# Search over the strain along [1-100] under uniaxial stress for a target density of SnS2 (R-3m)

The aim is a density of 4.34 g/cm³ for SnS2 (R-3m), within 0.01 g/cm³. The strain along [1-100] under uniaxial stress required is searched for with r2SCAN+D3(BJ) in the unnamed code. Calculations are available for 0, +1.5, +3 and +4.5 % only.

A first run at 0 % gives 4.40 g/cm³. So far the value is too high. +1.5 % is tried next, since stretching a crystal usually lowers its density. It gives 4.37 g/cm³. A linear estimate from the last two runs places the target at about +3.0 %, so the nearest available setting, +3 %, is used. It gives 4.34 g/cm³. The target is thus met within the tolerance after three runs.